Search among 12 crystals of space group P4/mmm for a formation energy of −0.8328 eV/atom, within 0.1000 eV/atom. Each candidate is calculated separately with PBEsol, using the unnamed code. Previous calculations provide the mean nearest-neighbour distance of all candidates. They are collected in the following table.

| candidate | mean nearest-neighbour distance (Å) |
|---|---|
| CaZrAl2O6 | 1.966 |
| Ti3Ru2W | 2.656 |
| CdPtTeSe | 2.764 |
| Nb2CoRu | 2.663 |
| CoAuSn4 | 2.719 |
| Pd4SiGe | 2.458 |
| NiPdSi4 | 2.375 |
| TiCdCo6C2 | 2.013 |
| Sr3MgO4 | 2.302 |
| CoPt | 2.625 |
| Al2CuPt3 | 2.606 |
| Ti3AlCu2 | 2.683 |

The choice is guided by earlier results for crystals of space group P4/mmm: in these, a larger mean nearest-neighbour distance mostly comes with a higher formation energy. CaZrAl2O6 is calculated first and gives −3.0136 eV/atom. The last result is too low, so the next candidate has a larger mean nearest-neighbour distance: Al2CuPt3, with 2.606 Å. It gives −0.7718 eV/atom. This crystal meets the target −0.8328 eV/atom within the tolerance, so it is the one sought. The search ends after two runs.